GaP (wurtzite): finding the pressure that gives a chosen lattice parameter a

The task is to find the pressure that gives GaP (wurtzite) a lattice parameter a of 3.8351 Å, to within 0.0010 Å. The lattice parameter a is calculated with r2SCAN in the unnamed code. The available runs are limited to 0, 0.5, 1, 1.5 and 2 GPa.

The search starts at 1.5 GPa, where the value is 3.8205 Å.

At this stage the value is too low. Because pressure usually shortens the lattice parameters, the search moves to 0.5 GPa. The result is 3.8347 Å. The result falls within the tolerance around the target. The search is complete after two runs.